Calculations with PBE in GPAW 26.7.0 were used to find at which pressure the change in volume per atom of Zn2Cd3HgTe6 (P3m1) came to -6.55 %, within 0.40 %. Only 1.5, 3, 4.5 and 6 GPa were available as settings for the runs.

The starting point was 6 GPa, where the value came out as -11.45 %.
The value from the first run, made at the edge of the available settings, was too low. This left settings on one side only. 4.5 GPa came next and gave -9.21 %.
A linear estimate from the last two runs put the target at about 2.7 GPa, so the next run was at 3 GPa, the closest setting available. It gave -6.64 %.
The run at 3 GPa gave -6.64 %, close enough to -6.55 %, so no further runs were made. The search took three runs.